We searched for the pressure that brought the volume per atom of TiTaMoC3 (P3m1) to 10.48 Å³, within 0.02 Å³, using vdW-DF3-opt2 calculations performed with Quantum ESPRESSO 7.5. The grid of settings comprised 0, 4, 8, 12 and 16 GPa only.

Starting at 4 GPa, we obtained 10.34 Å³. The result was too low. It is known that pressure lowers the volume per atom. The search therefore moved to 0 GPa, and this run gave 10.47 Å³. This was within the tolerance, and the search ended.